Using r2SCAN in the unnamed code, we vary the strain along [0001] under uniaxial stress for Cd4TeSe3 (P3m1) until its transverse strain comes to 1.01 %, within 0.09 %. The set of possible settings is limited to -3, -1.5, +1.5 and +3 %.

Starting at +1.5 %, we get -0.46 %. Our value is too low. It is known that a crystal that is stretched in one direction usually shrinks across it. Following that, we try -1.5 % and obtain 0.48 %. A straight line through the two latest results hits the target at about -3.2 %. The closest setting is -3 %, with a result of 0.97 %. That is within the tolerance, which ends the search after three runs.